**Finding the strain along [001] under uniaxial stress that gives Ti5V3Si8 (Cmmm) the wanted volume per atom**

For Ti5V3Si8 (Cmmm), I'm looking for the strain along [001] under uniaxial stress that gives a volume per atom of 13.597 Å³ ± 0.004 Å³, using PBEsol in Quantum ESPRESSO. For this check, the available settings are 0, +1, +2 and +3 %, so the answer has to come from one of those.

Run 1 at 0 % comes out at 13.568 Å³. Stretching a crystal usually gives it more volume. Given that the value is too low, +1 % is the sensible next setting, and it gives 13.597 Å³. That meets the target of 13.597 Å³ within the tolerance. The search is finished.